Candidates with a given maximum zone-centre phonon frequency without LO shift from elemental crystals

This section looks for a crystal among 8 elemental crystals whose maximum zone-centre phonon frequency without LO shift is 308.8 cm⁻¹, within 10.0 cm⁻¹. Candidates are calculated one after another with r2SCAN in the unnamed code.

Earlier calculations give the mean nearest-neighbour distance for every candidate, as listed here.

```
candidate,structure,mean nearest-neighbour distance (Å)
Si,diamond,2.357
Ge,diamond,2.457
Ge,P6_3/mmc,2.452
Si,C2/m,2.340
Sn,P6_3/mmc,2.839
Sn,diamond,2.843
Ge,C2/m,2.440
C,P6_3/mmc,1.537
```

Guided by earlier results for elemental crystals, the search assumes that a larger mean nearest-neighbour distance mostly means a lower maximum zone-centre phonon frequency without LO shift.

Starting with C, the calculation gives 1327.9 cm⁻¹.

Too high. The search turns to Ge (diamond), whose mean nearest-neighbour distance of 2.457 Å is larger, and finds 295.8 cm⁻¹.

Following a straight line through the previous two results, a mean nearest-neighbour distance of about 2.445 Å should hit the target. The candidate nearest to that is Ge (C2/m) (2.440 Å), giving 309.5 cm⁻¹.

The search ends here, since this crystal meets the target of 308.8 cm⁻¹.